Determination of the strain along [100] under uniaxial stress that gives MgSiO3 (P2_1/c) a prescribed minimum direct gap

The aim is to establish the strain along [100] under uniaxial stress for which the minimum direct gap of MgSiO3 (P2_1/c) lies within 0.01 eV of 4.55 eV. To this end, runs at several settings were made with PBEsol in VASP. It should be understood that results can be obtained solely at 0, +1.2, +2.4 and +3.6 %.

The search begins at 0 %, where the value obtained is 4.67 eV. The next run uses +1.2 % and gives 4.61 eV. It was chosen because the first run, at a setting at one end of the range, had given a value that was too high, which left only settings on one side. A linear estimate from the last two results places the target near +2.4 %. The run is therefore made at +2.4 %, the closest setting available, and yields 4.55 eV. At +2.4 % the result, 4.55 eV, is within the required tolerance. The search is complete after three runs.